We look for a crystal with a transverse speed of sound of 1.63 km/s, within 0.10 km/s, among 12 crystals of space group P3m1, calculating one candidate after another with PBE in VASP. The mean atomic mass of each candidate is already known, and is listed below.

\begin{tabular}{lr}
\hline
candidate & mean atomic mass (u) \\
\hline
AlWN2 & 59.71 \\
ScCuTe2 & 90.93 \\
CaTiTeO2 & 49.51 \\
MoSi3C4 & 28.53 \\
Cd2Hg2SeS3 & 100.14 \\
YAlN2 & 35.98 \\
LuY2Ni3Sb3 & 99.35 \\
Mg3HgS4 & 50.22 \\
Al3PN2 & 23.32 \\
MgHg2Te2Se & 126.61 \\
TaNbN & 95.95 \\
Si5Pb & 57.94 \\
\hline
\end{tabular}

Looking at earlier results for crystals of space group P3m1, a higher mean atomic mass generally comes with a lower transverse speed of sound. This trend, limited to crystals of space group P3m1, shapes the search.

Beginning with TaNbN, we obtain a transverse speed of sound of 3.21 km/s. The last result is too high. Going to a higher mean atomic mass means MgHg2Te2Se, with 126.61 u, and its result is 1.42 km/s. Too low, so we turn to a lower mean atomic mass, choosing Cd2Hg2SeS3 (100.14 u), which gives 1.59 km/s. This crystal is the one the search set out to find.